The question was which of 11 crystals that contain calcium has a minimum direct gap of 1.7 eV, within 0.3 eV. The minimum direct gap was calculated with GLLB-SC in GPAW, for one candidate at a time. Before these calculations, the structures were relaxed with PBEsol. The following table lists the mean atomic mass of each candidate, as already known:

| candidate | mean atomic mass (u) |
|---|---|
| BaCaTi2O6 (Amm2) | 36.9 |
| CaO (rock salt) | 28.0 |
| Ca2Zn2SeS3 (P3m1) | 48.3 |
| CaHfAl2O6 (R32) | 36.9 |
| Ca2ZnF6 (Immm) | 28.8 |
| SrCaSi (Pnma) | 51.9 |
| CaTi2PbO6 (P4mm) | 43.9 |
| Ca3Sb2 (P-3m1) | 72.8 |
| Ca3In2As4 (Pnnm) | 72.2 |
| Ca6SbPN2 (P4/mmm) | 42.1 |
| CaPbF4 (P2_1/m) | 53.9 |

For crystals that contain calcium, a higher mean atomic mass has been found in earlier results to go mostly with a smaller minimum direct gap. The choice was guided by this. A value of 8.0 eV was obtained for CaPbF4, the first candidate. To bring the result down, Ca3Sb2 was taken next, as its mean atomic mass of 72.8 u is higher. It gave 1.8 eV. The target of 1.7 eV is met within the tolerance, so this crystal is the one that was sought.